The objective is a volume per atom of 14.595 Å³ for YNi2Si2 (I4/mmm), to within 0.009 Å³, by adjusting the strain along [001] under uniaxial stress. Each run is a PBEsol calculation in the unnamed code. Calculations are available only at the following settings: -2, -1, 0, +1 and +2 %.

An initial run is made at 0 % and gives 14.555 Å³. With the result too low, the next setting is chosen on the side indicated by physics: stretching a crystal usually gives it more volume. The run at +1 % returns 14.598 Å³. This meets the tolerance, and the search is complete after two runs.